In this example we wanted to know at which biaxial strain in the (100) plane the in-plane stress of Al4Ga3As6P (Cm) reached 1.427 GPa, within 0.300 GPa. We answered this with PBE calculations in VASP 6.6.1. We restricted ourselves to -2, -1, +1 and +2 %, because no calculations could be carried out at any other setting.

The first run, at -1 %, gave -1.534 GPa. At this point the value was too low. We knew that more stretching needs more tensile stress, so we chose +2 % as the next setting, on the side that this pointed to. It gave 2.793 GPa.

From the last two points, a straight line gave about +1.1 % for the target. The nearest available setting was +1 %. It gave 1.445 GPa. The value lay within the tolerance, and the search was complete after three runs.